Here I looked for the strain along [110] under uniaxial stress that gives HfO2 (P4_2/nmc) a density of 10.96 g/cm³, allowing a deviation of 0.01 g/cm³. All runs used PBEsol in CP2K. Since the calculations can only be done at -1, 0, +1 and +2 %, the question really comes down to which of these settings gets closest.

The first run, at 0 %, gives 10.89 g/cm³. The current result is too low, and stretching a crystal usually lowers its density. Putting those two together, the next setting to try was -1 %. It gave 10.96 g/cm³. Since this is within the tolerance, the search is finished, with two runs in total.